Calculations with PET-OMat-S, run in UPET, can tell us at which biaxial strain in the (010) plane the density of YScAlN3 (Imm2) comes to 4.90 g/cm³, within a tolerance of 0.01 g/cm³. The calculations can only be carried out at a fixed set of settings, namely -3, -2, -1 and 0 %.

A first calculation at 0 % yields 4.78 g/cm³.
With the current result too low, physics offers a clear hint: stretching a crystal usually lowers its density. Following that hint, the search moves to −2 %, which gives 4.90 g/cm³.
The target of 4.90 g/cm³ has now been reached closely enough, and the search finishes after two runs.